A target elastic constant C11 among crystals with the bcc structure

The aim is an elastic constant C11 of 301.25 GPa (within 20.00 GPa) among 12 crystals with the bcc structure. PBEsol calculations in the unnamed code treat one candidate at a time.

As a starting point, the table below gives the volume per atom of each candidate from earlier calculations.

```
candidate  volume per atom (Å³)
Mo                       15.344
V                        12.958
Au                       17.046
Li                       20.272
K                        70.998
Ta                       17.643
Ba                       58.176
Ag                       16.763
Cr                       11.143
Sr                       51.180
Cs                      108.547
Nb                       17.491
```

Guided by earlier results for crystals with the bcc structure, in which a larger volume per atom mostly accompanies a lower elastic constant C11, the search picks candidates accordingly.

First in line is Li, with an elastic constant C11 of 14.72 GPa. A smaller volume per atom is needed, and Cr (11.143 Å³) is calculated next, returning 539.89 GPa. Next comes Mo, whose volume per atom of 15.344 Å³ is closest to the linear estimate of 15.291 Å³. Its result is 492.49 GPa. A larger volume per atom is needed, and Ta (17.643 Å³) is calculated next, returning 289.86 GPa. The result matches the target of 301.25 GPa, so this crystal is the one sought.